I search for the biaxial strain in the (001) plane that gives ZrTiGe (Cmcm) a strain normal to the plane of 0.860 %, within 0.200 %. The runs use PBEsol in the unnamed code. I can run the calculations at -2.4, -1.2, +1.2 and +2.4 % and at no other settings.

The first run, at +2.4 %, gives -1.599 %.

So far the value comes out too low. I choose -1.2 % next because a crystal that is stretched in a plane usually gets thinner across it, and it gives 0.857 %. This meets the target 0.860 % within the tolerance, so no further runs are needed.